## A search among crystals of three elements for a given minimum direct gap

Among 10 crystals of three elements, one with a minimum direct gap of 1.8 eV (tolerance 0.1 eV) is sought. Candidates are calculated one after the other with r2SCAN in VASP.

Previous calculations have established the formation energy of each candidate. These values are collected here.

| candidate | formation energy (eV/atom) |
|---|---|
| CaCo2Se4 (spinel) | -0.6456 |
| CsBiTe2 (R-3m) | -0.7361 |
| MgZn7O8 (Cm) | -1.8215 |
| Hf3SnO8 (P2/m) | -3.3930 |
| Al2AsP (Cm) | -0.6827 |
| NaNbN2 (R-3m) | -1.0428 |
| ThNa2F6 (P-62m) | -3.8653 |
| B2PN (Pmn2_1) | -0.3876 |
| GeSnSe4 (I-4) | -0.3501 |
| Cs2ZrI6 (Fm-3m) | -1.6383 |

For crystals of three elements, previous results indicate that the minimum direct gap is mostly smaller where the formation energy is higher. This trend is used to choose candidates. A first calculation, for ThNa2F6, yields 7.4 eV. This is too high, so a crystal with a higher formation energy is next: GeSnSe4, whose formation energy is -0.3501 eV/atom. It gives 1.8 eV. This crystal therefore meets the requirement, which completes the search.